How the mean nearest-neighbour distance of Zr2CS (P6_3/mmc) depends on pressure: status of the search

For Zr2CS (P6_3/mmc), I want to know at which pressure the mean nearest-neighbour distance equals 2.3850 Å to within 0.0010 Å. I run VASP 6.6.1 with SCAN at a series of settings to find out. I can only run calculations at the following settings: 0, 2.5, 5 and 7.5 GPa.

My first calculation was at 0 GPa. The result is 2.4146 Å. The value so far was too high. Since pressure usually brings the atoms closer together, I moved to 5 GPa, on the side this points to, and obtained 2.3945 Å.

A straight line through the last two runs reaches the target at about 7.4 GPa. The nearest available setting is 7.5 GPa, which gives 2.3853 Å. This is within the tolerance, so I stopped the search after three runs.

Below is the full list of my runs up to this point, given in the order I ran them.

| pressure (GPa) | mean nearest-neighbour distance (Å) |
|---|---|
| 0 | 2.4146 |
| 5 | 2.3945 |
| 7.5 | 2.3853 |